### Tuning the maximum zone-centre phonon frequency without LO shift of BaZrSeO2 (P4/mmm) by pressure

At which pressure does the maximum zone-centre phonon frequency without LO shift of BaZrSeO2 (P4/mmm) reach 419.3 cm⁻¹, within 4.0 cm⁻¹? This is answered here by calculations with PET-MAD-S 1.6 in UPET. For reference, the available settings are 0, 2.5, 5 and 10 GPa, and no others.

We begin at 0 GPa, which gives 341.4 cm⁻¹.
Since the first run already used the outermost setting and fell short, only one side of the range is left to try. With 5 GPa, the value comes out at 377.1 cm⁻¹.
From the last two runs, a linear estimate gives roughly 10.9 GPa. The next run is at 10 GPa, the nearest available setting, with a result of 418.7 cm⁻¹.
The result meets the target within the tolerance, which ends the search after three runs.